The task is to identify, among 11 films that contain gallium, a crystal whose band gap equals 1.9 eV within 0.1 eV. Calculations are performed with PBE in VASP for one candidate at a time. The starting point is the mean nearest-neighbour distance of the candidates, taken from earlier calculations and given in the following table.

\begin{tabular}{lrrr}
\hline
candidate & crystal structure & film & mean nearest-neighbour distance (Å) \\
\hline
Ga2SbP(11-20) & R3m & 4.1 Å & 2.41 \\
Ga2In2AsP3(11-20) & R3m & 10.2 Å & 2.44 \\
Al2Ga3Sb3As2(11-20) & R3m & 8.5 Å & 2.57 \\
GaInS3(10-10) & R32 & 5.6 Å & 2.31 \\
GaNi2As(010) & Pmc2\_1 & 17.4 Å & 2.35 \\
Al3Ga2InSb6(100) & C2 & 13.3 Å & 2.70 \\
SrZrGaSb(010) & Amm2 & 8.4 Å & 2.88 \\
AlGaInP3(11-20) & P3m1 & 6.0 Å & 2.39 \\
GaIn2N3(100) & I-4m2 & 5.2 Å & 2.03 \\
GaAl3N4(010) & Cm & 6.3 Å & 1.84 \\
Al2GaBiO6(0001) & – & 9 Å, Bi at the surface & 1.92 \\
\hline
\end{tabular}

Among films that contain gallium, a larger mean nearest-neighbour distance has in earlier results mostly gone together with a smaller band gap. The search uses this to decide which candidate to try. The calculation for Ga2SbP(11-20), the first candidate, yields 1.4 eV. To raise the value toward the target, a crystal with a smaller mean nearest-neighbour distance is chosen next: GaInS3(10-10), at 2.31 Å, which gives 1.9 eV. That agrees with the target of 1.9 eV closely enough, so this is the crystal in question, and the search stops.